Search for a target density of states near the Fermi level among films with (10-11) faces

Among 13 films with (10-11) faces, one with a density of states near the Fermi level of 0.249 states/eV per atom, to within 0.050 states/eV per atom, is sought. Each candidate is calculated in turn with PBEsol in the unnamed plane-wave code.

The following values of mean nearest-neighbour distance come from earlier calculations on the candidates.

```
candidate,crystal structure,film,mean nearest-neighbour distance (Å)
Li2Ag4Pd21(10-11),–,"11 Å, Li at the surface",2.678
Ti9N2O7(10-11),–,"7 Å, N at the surface",1.940
Ni2Cu3(10-11),R-3m,4.3 Å,2.371
Mo10S2O13(10-11),–,"10 Å, S at the surface",2.034
NbCo6Ge6(10-11),P6/mmm,3.7 Å,2.303
Mg3Au2B10(10-11),–,"11 Å, Au at the surface",1.923
Zr13Hf2O10(10-11),–,"12 Å, Hf at the surface",2.179
Al3In2B10(10-11),–,"10 Å, In at the surface",1.911
TiO(10-11),P-62m,7.1 Å,1.956
Ba2Sr6Eu(10-11),–,"10 Å, Eu at the surface",3.974
Cu3Ge(10-11),P6_3/mmc,12.2 Å,2.482
Ti3Sn(10-11),P6_3/mmc,6.9 Å,2.682
Th2Cu3Au(10-11),–,"10 Å, Au at the surface",2.650
```

The choice among films with (10-11) faces is guided by earlier results. Within films with (10-11) faces, a larger mean nearest-neighbour distance mostly comes with a higher density of states near the Fermi level.

The search starts with NbCo6Ge6(10-11), which gives 0.908 states/eV per atom. The target lies below this value, so Al3In2B10(10-11), at a smaller mean nearest-neighbour distance of 1.911 Å, is calculated next: 0.143 states/eV per atom. A straight line through the last two results puts the target at a mean nearest-neighbour distance of about 1.965 Å. TiO(10-11) comes nearest among those left, at 1.956 Å, and gives 0.545 states/eV per atom. The result exceeds the target. Mg3Au2B10(10-11), whose mean nearest-neighbour distance is smaller at 1.923 Å, follows and gives 0.175 states/eV per atom. With the value too low, the next candidate is Ti9N2O7(10-11), with a larger mean nearest-neighbour distance (1.940 Å). It yields 0.506 states/eV per atom. The results so far and the rule guiding the search place the wanted crystal at a mean nearest-neighbour distance between 1.923 Å and 1.940 Å. No untried candidate falls in this range. The closest result was that of Mg3Au2B10(10-11), at 0.175 states/eV per atom.